Search among crystals that contain lithium for a set static permittivity

Using the unnamed code with r2SCAN+D4, candidates among 9 crystals that contain lithium are calculated one by one until one has a static permittivity of 8.0, within 0.3.

Earlier calculations give the minimum direct gap of each candidate:

```
candidate  structure  minimum direct gap (eV)
LiGaSe2        I-42d                     2.75
Li4HN         I4_1/a                     2.85
LiMg2InS4      I-42m                     3.32
Li4AsH        I4_1/a                     1.79
Li3N          P6/mmm                     1.72
LiH2N            I-4                     4.14
LiInSe2        I-42d                     2.15
LiAlSe2        I-42d                     3.51
Li4PH         I4_1/a                     2.02
```

Choice of candidate uses a trend from earlier results: among crystals that contain lithium, those with a larger minimum direct gap mostly have a lower static permittivity.

Starting with LiH2N, the static permittivity comes out at 6.2. To bring the value up, LiAlSe2 is chosen (minimum direct gap 3.51 eV, smaller). Result: 6.9. Linear estimate: target at a minimum direct gap near 2.52 eV. Of the remaining candidates, LiGaSe2 at 2.75 eV comes closest. Result: 8.0. Close enough to 8.0, so this crystal is the answer. Stopped after three runs.